We have 15 silver-doped crystals. We want one with a substitution energy of 8.061 eV, give or take 0.400 eV. Each candidate is calculated separately with r2SCAN+D3(BJ)-ATM in the unnamed code.

First, the known values. Earlier calculations give each candidate's distance to the site's neighbours, as listed here.

\begin{tabular}{lrrr}
\hline
candidate & crystal structure & defect & mean distance to neighbours (Å) \\
\hline
CuBC4N4 & P-43m & Ag-doped, cell of 40 atoms & 2.20 \\
ScVO4 & I4\_1/a & Ag-doped, cell of 24 atoms & 1.96 \\
MgWO4 & P2/c & Ag-doped, cell of 24 atoms & 2.21 \\
MgZnO2 & Pmc2\_1 & Ag-doped, cell of 32 atoms & 2.20 \\
Ge2SnO6 & C2 & Ag-doped, cell of 36 atoms & 2.01 \\
Cu2ZnSnS4 & I-4 & Ag-doped, cell of 32 atoms & 2.45 \\
ZnS & zinc blende & Ag-doped, cell of 54 atoms & 2.46 \\
LaAlO3 & R-3c & Ag-doped, cell of 40 atoms & 2.08 \\
ZnMoO4 & P2/c & Ag-doped, cell of 24 atoms & 2.21 \\
MgSiP2 & I-42d & Ag-doped, cell of 40 atoms & 2.50 \\
CdSe & rock salt & Ag-doped, cell of 32 atoms & 2.84 \\
LiCl & rock salt & Ag-doped, cell of 54 atoms & 2.67 \\
TiZnO3 & R-3 & Ag-doped, cell of 40 atoms & 2.23 \\
Ta2O5 & C2/c & Ag-doped, cell of 28 atoms & 2.01 \\
InCuTe2 & I-42d & Ag-doped, cell of 32 atoms & 2.75 \\
\hline
\end{tabular}

Here is a rule of thumb for silver-doped crystals. When the distance to the site's neighbours is larger, the substitution energy is mostly lower. Earlier results support this, and we use it to choose.

1. First up is Ag-doped Cu2ZnSnS4, which gives 1.891 eV.
2. The value is below the target. Next comes a crystal with a smaller distance to the site's neighbours: Ag-doped Ge2SnO6, at 2.01 Å. Its result is 7.862 eV.

This is close enough to 8.061 eV. So this crystal is the one we wanted.